This search looks among 13 crystals with the rock-salt structure for one with a linear thermal expansion coefficient at 300 K of 43 ×10⁻⁶/K, within 1 ×10⁻⁶/K. Candidates are calculated one by one with PET-OMAD-S in UPET. We start from known values of the shear modulus. Earlier calculations give them for all candidates, as listed below.

```
candidate  shear modulus (GPa)
MgSe                     42.32
CaS                      40.14
PbSe                     21.63
BaSe                     20.59
InN                      99.83
BaTe                     15.68
KBr                       7.84
NaCl                     15.34
CsF                      11.07
CaSe                     32.33
BaO                      38.11
ScBi                     35.04
InP                      37.85
```

Earlier results for crystals with the rock-salt structure show a trend. Those with a higher shear modulus mostly have a smaller linear thermal expansion coefficient at 300 K. We use this to guide the choice.

The first candidate is ScBi. Its linear thermal expansion coefficient at 300 K comes out at 14 ×10⁻⁶/K. This is under the target. Next is CsF, with a lower shear modulus of 11.07 GPa. The result is 37 ×10⁻⁶/K. Too low. A crystal with a lower shear modulus is next. KBr has 7.84 GPa and gives 43 ×10⁻⁶/K. The value fits the target within the tolerance. The search ends after three runs.